The biaxial strain in the (0001) plane required for SiGe3 (R-3m) to have a volume per atom of 22.49 Å³, within a tolerance of 0.03 Å³, is found through a series of r2SCAN calculations in VASP. Calculations are available only at the settings 0, +0.5, +1 and +1.5 %.

The search begins at 0 %, where the result is 22.14 Å³. The value obtained so far is too low. Since stretching a crystal usually gives it more volume, the next run uses +0.5 %, which gives 22.32 Å³. Following a straight line through the two latest results leads to about +0.97 %. The nearest setting, +1 %, produces 22.50 Å³. The result therefore matches the target of 22.49 Å³ within the tolerance, and no further runs are needed.